The search looks for the biaxial strain in its plane that brings the mean nearest-neighbour distance of Al2SeS (single layer) to 2.3875 Å within 0.0020 Å, using PBE calculations in VASP 6.6.1. The available settings are -2, -1, 0, +1 and +2 %. Runs at other settings are not possible.

The first run, at 0 %, gives 2.3995 Å. The current value is too high. Since stretching a crystal usually moves its atoms apart, the next run uses -2 %, which gives 2.3784 Å. The linear estimate from the last two runs is about -1.1 %. The next run uses the nearest available setting, -1 %, and gives 2.3888 Å. The result lies within the tolerance of the target, and the search stops after three runs.